The question is at which thickness of a hydrogen-capped film with (001) faces the band gap of Si (diamond) reaches 1.639 eV, to within 0.070 eV. Calculations with GPAW at the HSE06@PBE level are used to answer it. The calculations start from structures that had been relaxed with PBE. Calculations are, however, available only at 4.1, 9.6, 15 and 20.5 Å, so the answer must be drawn from these settings alone.

A first calculation at 20.5 Å produces 1.460 eV. 9.6 Å is taken next, because the first run, made at the outermost setting, returned a value that was too low and so left only one direction open. The value at 9.6 Å is 1.991 eV. As the target is bracketed by 9.6 Å and 20.5 Å, the next point is taken at 15 Å, within that interval, giving 1.626 eV. With the target met to within the tolerance, nothing further is required.